Setting the change in volume per atom of CoSi2 (fluorite) by pressure

For CoSi2 (fluorite), we look for the pressure that brings the change in volume per atom to -1.43 %, to within 0.10 %, using PET-OMAD-S calculations in UPET 0.3.1. The available settings are limited to 1.5, 3, 4.5 and 6 GPa.

We start at 1.5 GPa, which gives -0.74 %. Run one used an extreme setting, and its value was too high. That leaves settings on one side only, and 3 GPa comes next, giving -1.47 %. Close enough to -1.43 %, so no further runs are needed.